Finding the volume per atom that gives PbTe2 (fluorite) a set pressure

We calculate the pressure of PbTe2 (fluorite) with PBEsol in VASP at several values of the volume per atom until it equals −1.5 GPa within 0.3 GPa. The available settings are 30.949, 33.276, 33.969, 34.663, 35.356 and 36.049 Å³, and no others.

The run at 33.969 Å³ comes out at 0.7 GPa. The current value is too high. As a smaller volume means a higher pressure, 34.663 Å³ is the setting to try next. It gives −0.1 GPa. A straight line through the last two runs reaches the target near 35.88 Å³. The nearest available setting, 36.049 Å³, gives −1.5 GPa. This matches −1.5 GPa within the tolerance. The search ends after three runs.